This search covers 9 crystals of three elements. The target is a band gap of 6.2 eV, within 0.2 eV, calculated with r2SCAN in the unnamed plane-wave code for one candidate at a time.

For all candidates the mean atomic mass is known in advance, as listed here.

| candidate | structure | mean atomic mass (u) |
|---|---|---|
| ZnWO4 | P2/c | 52 |
| Y2CF2 | P-3m1 | 46 |
| CsTlF4 | Pbcm | 69 |
| MgAl2O4 | spinel | 20 |
| NaIO3 | Pnma | 40 |
| B2BiAs | P-4m2 | 76 |
| KHF2 | I4/mcm | 20 |
| Ba2SO | P4/mmm | 81 |
| LaOF | P4/nmm | 58 |

Previous calculations on crystals of three elements show a tendency for the band gap to be smaller when the mean atomic mass is higher, and this informs the selection.

1. The search begins with Ba2SO. Its band gap is calculated as 2.0 eV.
2. As the value is below the target, NaIO3 is tried next, having a lower mean atomic mass (40 u). It yields 4.2 eV.
3. Since the result is too low, MgAl2O4 is chosen next for its lower mean atomic mass of 20 u. The result is 6.2 eV.

This crystal is the one sought, and the search ends here.